Candidates with a given ionisation energy from films with (100) faces that contain oxygen

This section looks for a crystal among 8 films with (100) faces that contain oxygen whose ionisation energy is 7.355 eV, within 0.100 eV. Candidates are calculated one after another with PBEsol in VASP 6.6.1.

For each candidate, the mean nearest-neighbour distance is already known from earlier calculations:

```
candidate       crystal structure                     film  mean nearest-neighbour distance (Å)
SrLaGaO4(100)                I4mm                    9.6 Å                                 2.09
SnPbOF2(100)                 Pmmn                   11.9 Å                                 2.24
ZrGeO4(100)                  Cmmm                    6.5 Å                                 1.89
Bi2SO2(100)                I4/mmm                    7.6 Å                                 2.29
MgZn2O3(100)                   C2                    9.7 Å                                 1.93
HfGeO4(100)                  Cmmm                   13.1 Å                                 1.90
Ga2O3(100)                      –  12 Å, Ga at the surface                                 1.87
Sr2HfTiO6(100)               I4/m                    5.6 Å                                 2.00
```

Earlier results for films with (100) faces that contain oxygen show that those with a larger mean nearest-neighbour distance mostly have a lower ionisation energy. This guides the choice of candidates.

The first candidate is ZrGeO4(100), and its ionisation energy comes out as 7.960 eV.

That is too high, so a crystal with a larger mean nearest-neighbour distance comes next: MgZn2O3(100), with 1.93 Å. It gives 5.589 eV.

The last two results, joined by a straight line, point to a mean nearest-neighbour distance near 1.90 Å. Next is HfGeO4(100), whose mean nearest-neighbour distance of 1.90 Å is the closest remaining. The result is 7.910 eV.

After three runs, the search ends without a match. Judging from the computed results and the search rule, the mean nearest-neighbour distance of the wanted crystal is expected to lie between 1.90 Å and 1.93 Å. No remaining candidate has a mean nearest-neighbour distance in that interval. The closest result was that of HfGeO4(100), with 7.910 eV.